## Which of the crystals of space group Cm has the wanted bulk modulus

Among 12 crystals of space group Cm, which one has a bulk modulus of 88 GPa, within 6 GPa? Calculations with SevenNet-0 in SevenNet 0.13.0 check one candidate at a time. Each candidate has a known volume per atom from earlier calculations. See the table.

| candidate | volume per atom (Å³) |
|---|---|
| Al3Ga2P4N | 18.54 |
| Zr2HfNb2N5 | 11.77 |
| MgCo3O4 | 12.29 |
| ScAlGaInO6 | 12.09 |
| MgCd4HgS6 | 25.88 |
| Sc2TiSiO7 | 12.61 |
| La2SiGeO7 | 15.61 |
| Zn5Te3Se2 | 27.09 |
| Mg3Zn2CdO6 | 13.02 |
| SiGe8Sn | 24.46 |
| W2MoSi5Ge | 13.97 |
| AlGaIn2Sb4 | 33.28 |

We choose by volume per atom. For crystals of space group Cm, a larger volume per atom has mostly gone with a lower bulk modulus.

1. AlGaIn2Sb4 is calculated first. Its bulk modulus is 39 GPa.
2. Too low. Next is Zn5Te3Se2, whose volume per atom is smaller (27.09 Å³). The result is 47 GPa.
3. Below the target. The next candidate, SiGe8Sn, has a smaller volume per atom of 24.46 Å³. It gives 46 GPa.
4. The result for SiGe8Sn moved away from the target. This goes against the rule of thumb. So the volume per atom is not all that counts. The search goes on. To raise the result, Al3Ga2P4N is chosen, whose volume per atom is smaller (18.54 Å³). Its value is 89 GPa.

This crystal fits. The search stops here.